### Which pressure yields the wanted volume per atom for CdF2 (fluorite)

Runs with r2SCAN in GPAW 26.7.0 search for the pressure that brings the volume per atom of CdF2 (fluorite) to 12.84 Å³, within 0.02 Å³. The available settings are 0, 1.5, 3 and 4.5 GPa, and nothing in between can be run.

Starting at 0 GPa yields 13.01 Å³.

The value so far is too high. Since pressure lowers the volume per atom, the next setting is 1.5 GPa. It gives 12.85 Å³. Here the search ends, since the result is within the tolerance.